### Search over share of Cd replaced by Zn for a target longitudinal speed of sound in CdO (zinc blende)

We want to know the share of Cd replaced by Zn at which CdO (zinc blende) has a longitudinal speed of sound of 4.649 km/s, to within 0.070 km/s. The runs below were done with WC in SIESTA 5.4.2. Keep in mind that runs exist for 0, 25, 50, 75 and 100 % only.

At 50 %, the first run gives 4.903 km/s. Too high. Since one point says nothing about the direction, we make a second run at 100 %, which gives 5.938 km/s. This step took us away from the target, so we go to the other side, to 25 %. The result is 4.697 km/s. This meets the target within the tolerance. In total the search took three runs.